### Search for the biaxial strain in the (0001) plane that sets the minimum direct gap of MoTe2 (P6_3/mmc)

For MoTe2 (P6_3/mmc), the biaxial strain in the (0001) plane is sought at which the minimum direct gap equals 1.04 eV to within 0.01 eV. Each run uses LDA in CP2K 2026.2. The available settings are limited to -0.75, 0, +0.75 and +1.5 %.

The search begins at +0.75 %, with a result of 0.99 eV.

Being below the target, this result alone does not show which way to move. A run at -0.75 % gives 1.11 eV.

From a linear estimate through the last two points, the target lies at about +0.12 %. The run at the nearest available setting, 0 %, gives 1.05 eV.

This run is within the tolerance, and the search concludes after three runs.